### Finding the strain along [010] under uniaxial stress that gives AlGaO3 (C2/m) a chosen effective hole mass

The strain along [010] under uniaxial stress is varied until the effective hole mass of AlGaO3 (C2/m), calculated with PBE in VASP 6.6.1, lies within 0.070 mₑ of 4.712 mₑ. Calculations are available only at -3, -1.5, 0, +1.5 and +3 %.

A first run at 0 % yields 4.553 mₑ. A second run is needed to find the direction, as the value is too low. At +1.5 % it gives 4.726 mₑ. That is close enough to 4.712 mₑ. The search needed two runs in all. Between the runs, exactly 4.712 mₑ corresponds to about +1.38 %.